Searching crystals of space group P4/mmm that contain oxygen for a target minimum direct gap

We have 10 crystals of space group P4/mmm that contain oxygen and want one whose minimum direct gap is 2.731 eV, give or take 0.060 eV. We calculate the minimum direct gap for one candidate after another with LDA+U in VASP. We know the mean nearest-neighbour distance of every candidate from earlier calculations. The table shows them.

| candidate | mean nearest-neighbour distance (Å) |
|---|---|
| Ba2HfTiO6 | 2.170 |
| BaSn2PbO6 | 2.198 |
| HfTiPb2O6 | 2.136 |
| BaHf2PbO6 | 2.215 |
| BaTi2PbO6 | 2.129 |
| BaSrHf2O6 | 2.206 |
| BaSrTi2O6 | 2.115 |
| BaSrZr2O6 | 2.226 |
| Sr2HfTiO6 | 2.130 |
| BaZr2PbO6 | 2.235 |

If we look at earlier results for crystals of space group P4/mmm that contain oxygen, a larger mean nearest-neighbour distance mostly comes with a larger minimum direct gap. We choose the next candidate with that in mind.

1. Our first calculation, for BaSrHf2O6, gives a minimum direct gap of 3.782 eV.
2. The result is above the target, so we go for a smaller mean nearest-neighbour distance. With Sr2HfTiO6, at 2.130 Å, we get 2.772 eV.

This crystal meets 2.731 eV, and we need to look no further.